## Selection of a crystal from crystals that contain aluminium for a set band gap

To identify which of 16 crystals that contain aluminium had a band gap of 4.570 eV within 0.200 eV, the candidates were calculated individually with HSE06@PBE in GPAW. The atomic positions and cell shapes were taken from an earlier relaxation with PBE. The candidates are listed below together with their mean atomic mass, which was known in advance.

| candidate | structure | mean atomic mass (u) |
|---|---|---|
| Li2Al2SiGe3O12 | P1 | 25 |
| Al5Sb3AsP | P1 | 61 |
| LaY3Al4O12 | Im-3m | 35 |
| AlGaO3 | C2/m | 29 |
| AlGa3Sb2P2 | Fmm2 | 68 |
| RbAlSiO4 | P6_3 | 29 |
| Al2AsP | Pmc2_1 | 40 |
| YAlO3 | Pnma | 33 |
| AlIn2BN4 | Cm | 40 |
| AlN | zinc blende | 20 |
| AlGa2N3 | Cc | 35 |
| Al4Sb2AsP | P1 | 57 |
| Al3Ga2In3N8 | P3m1 | 42 |
| AlAuMo2O8 | P2 | 45 |
| Al5GaP6 | Cm | 33 |
| Al2Ga3InP6 | Pm | 47 |

The choice of candidates was guided by earlier results for crystals that contain aluminium, in which the band gap was mostly smaller where the mean atomic mass was higher.

For AlGa3Sb2P2, the first candidate, the calculated band gap was 0.814 eV. Being too low, the result led to the choice of Al3Ga2In3N8, a crystal with a lower mean atomic mass of 42 u, which yielded 1.511 eV. As the value fell short of the target, the next candidate was AlN, whose mean atomic mass was lower at 20 u. The result was 4.586 eV. With this result the search was complete, as the crystal met the target.